For a set of 10 crystals of space group P3m1, the task is to find one with a mean nearest-neighbour distance of 2.5811 Å, within 0.0300 Å. Candidates are calculated one by one with r2SCAN in the unnamed plane-wave code.

Below, the table lists the mean atomic mass of each candidate, which is already known.

```
candidate	mean atomic mass (u)
HfTiTa2Nb2C6	70.5
NbRuMo	96.6
In3Bi2P	132.2
In4AsP3	78.4
SiGe15	69.8
ZrWSi	101.0
NbMoN2	54.2
Si3GeSnC3	39.0
Si4Ge2PbC3	50.1
AlGa5N6	38.3
```

The choice was guided by earlier results for crystals of space group P3m1, among which those with a higher mean atomic mass mostly also have a larger mean nearest-neighbour distance.

We start with SiGe15, which gives a mean nearest-neighbour distance of 2.4423 Å. Too low, so a crystal with a higher mean atomic mass is tried: In4AsP3, at 78.4 u, which gives 2.5708 Å. The search stopped here, since this crystal gives the required value within the tolerance.